Take 10 point defects in crystals that contain carbon. We look for a change in volume per atom of -0.996 %, with a tolerance of 0.080 %. We calculate one crystal after another with HSEsol in the unnamed plane-wave code. Earlier calculations already give the distance to the site's neighbours for each candidate. The table shows them.

| candidate | crystal structure | defect | mean distance to neighbours (Å) |
|---|---|---|---|
| Ta2GaC | P6_3/mmc | Zr-doped, cell of 32 atoms | 2.237 |
| ZrHf2C2 | R-3m | N-doped, cell of 35 atoms | 2.282 |
| CuBC4N4 | P-43m | Al-doped, cell of 40 atoms | 1.826 |
| NbWSi2C4 | P3m1 | B-doped, cell of 32 atoms | 2.085 |
| Ti2AlC | P6_3/mmc | 12.5% Sn | 2.961 |
| Nb2AlMo2C3 | P6_3/mmc | 6.25% W | 2.060 |
| Sc4C3 | I-43d | In-doped, cell of 28 atoms | 2.263 |
| TiC | rock salt | Nb-doped, cell of 54 atoms | 2.164 |
| SiC | R3m | 3.12% Se | 2.297 |
| Ga2Mo2C | P6_3/mmc | 6.25% V | 1.998 |

Among point defects in crystals that contain carbon, earlier results link the two properties. A larger distance to the site's neighbours mostly comes with a larger change in volume per atom. That guides the next choice.

First up is In-doped Sc4C3, which gives 0.512 %.

That is too high. So we want a crystal whose distance to the site's neighbours is smaller. We take Ga2Mo2C with 6.25% V, with a distance to the site's neighbours of 1.998 Å. It gives -0.756 %.

Above target. We go to Al-doped CuBC4N4, with its smaller distance to the site's neighbours of 1.826 Å, and get -1.609 %.

Here is where the search ends. The results so far, together with the rule we searched by, put the wanted crystal at a distance to the site's neighbours between 1.826 Å and 1.998 Å. None of the untried candidates falls in that window. The closest we got was Ga2Mo2C with 6.25% V, at -0.756 %. That took three runs in total.